Out of 11 films with (010) faces, we look for one with a density of states near the Fermi level of 0.91 states/eV per atom, within 0.03 states/eV per atom, and compute the density of states near the Fermi level one candidate at a time with PBE in VASP. Here is the mean nearest-neighbour distance for each candidate, taken from earlier calculations.

```
candidate     crystal structure                    film  mean nearest-neighbour distance (Å)
CuAgO2(010)                C2/m                   7.1 Å                                 1.94
Ru2AsP(010)              Pmc2_1                  19.5 Å                                 2.30
HfNbC2(010)                Pmmn                   4.6 Å                                 2.19
ZrNi(010)                  Cmcm                  20.0 Å                                 2.65
PdSe2(010)                 Pa-3                   6.3 Å                                 2.49
ZrTiC2(010)                Pmmn                   6.8 Å                                 2.20
Ni2PI(010)                   Cm                   3.7 Å                                 2.22
ReW(010)                      –  9 Å, Re at the surface                                 2.66
Ba2InBi(010)               Amm2                   8.0 Å                                 3.35
W2Mo(010)                  Fmmm                   6.8 Å                                 2.69
Pd2SiGe(010)             Pmc2_1                  18.8 Å                                 2.47
```

Among films with (010) faces, a larger mean nearest-neighbour distance mostly goes with a higher density of states near the Fermi level, judging by earlier results. That guides our choice here.

First up is PdSe2(010). It comes out at 0.25 states/eV per atom. Since we're below the target, we try W2Mo(010), with its larger mean nearest-neighbour distance of 2.69 Å. It gives 0.91 states/eV per atom. This crystal fits 0.91 states/eV per atom, and the search ends here after two runs.